At which pressure does the change in volume per atom of Ta3NbO10 (Pm) reach -4.474 %, within 0.300 %? Calculations with PBEsol in the unnamed plane-wave code answer this. Only the values 5, 10, 15 and 20 GPa can be sampled in the calculations.

A first run at 5 GPa yields -2.295 %.

Run one used the outermost setting, and the value came out too high. The remaining settings are all on one side. The search moved to 10 GPa. This run gave -4.278 %.

The value is within the tolerance. No further runs are needed. The search took two runs.